# Controlling the density of NbWTe2S2 (P-6m2) through the biaxial strain in the (0001) plane

Calculations with rev-vdW-DF2 in VASP 6.6.1 were used to establish the biaxial strain in the (0001) plane at which NbWTe2S2 (P-6m2) attained a density of 7.818 g/cm³, with a tolerance of 0.020 g/cm³. The grid of settings comprised -3.6, -2.4, -1.2 and 0 % only.

A first calculation was made at −3.6 % and gave 7.998 g/cm³. Because stretching a crystal usually lowers its density, and the result up to that point was too high, −1.2 % was chosen next. It gave 7.660 g/cm³. According to a linear estimate based on the last two runs, the target lay at about −2.3 %. The next run was therefore made at −2.4 %, giving 7.824 g/cm³. The result met the target of 7.818 g/cm³ within the tolerance, so no further runs were made.